### Strain along [11-20] under uniaxial stress and the volume per atom of ZrMoS4 (P-6m2)

Target: a volume per atom of 19.187 Å³ (within 0.010 Å³) for ZrMoS4 (P-6m2). The strain along [11-20] under uniaxial stress is varied and each setting is calculated with PBE+D3(BJ) in GPAW 26.7.0. The answer is limited to the computed settings, which are -1.5, -0.75, 0, +0.75 and +1.5 %.

The search begins at 0 % with a result of 19.260 Å³.

The value so far is too high. Since stretching a crystal usually gives it more volume, the next run uses −0.75 %, which gives 19.191 Å³. The result lies within the tolerance, and the search stops here.